### Finding the strain along [001] under uniaxial stress at which TiSnPb2O6 (Fm-3m) has a given minimum direct gap

The task is to find the strain along [001] under uniaxial stress at which TiSnPb2O6 (Fm-3m) has a minimum direct gap of 2.56 eV. A deviation of 0.01 eV is allowed. Each run is a calculation with TPSS, done in VASP 6.6.1. Structure relaxation was done earlier, with PBE. Calculations are available only at 0, +1, +2 and +3 %.

We start at +2 %. The result is 2.44 eV. The value falls short of the target. A second point is needed to see the trend. At 0 % we get 2.56 eV. This value is close enough to the target of 2.56 eV. The search stops here.